Using PBEsol in GPAW, I look for the pressure at which the lattice parameter a of PtIr5W6 (Pmm2) equals 2.7405 Å, within 0.0010 Å. Runs are available at 0, 2.5, 5 and 10 GPa and at no other setting.

My first run, at 0 GPa, gives 2.7491 Å.
The current result is too high. I use the fact that pressure usually shortens the lattice parameters to choose the side, and run 2.5 GPa. The result is 2.7428 Å.
I moved in the right direction but fell short, so the next run is at 5 GPa, further on. It gives 2.7367 Å.
I have to stop without a setting that fits. 2.5 GPa and 5 GPa sit next to each other and bracket 2.7405 Å, but each result is outside the tolerance. Of the two, 2.5 GPa comes closest at 2.7428 Å. On a straight line between them, the target would be met at about 3.4 GPa.

I summarize the runs described so far in this table, keeping the order in which they were done.

\begin{tabular}{lr}
\hline
pressure (GPa) & a (Å) \\
\hline
0 & 2.7491 \\
2.5 & 2.7428 \\
5 & 2.7367 \\
\hline
\end{tabular}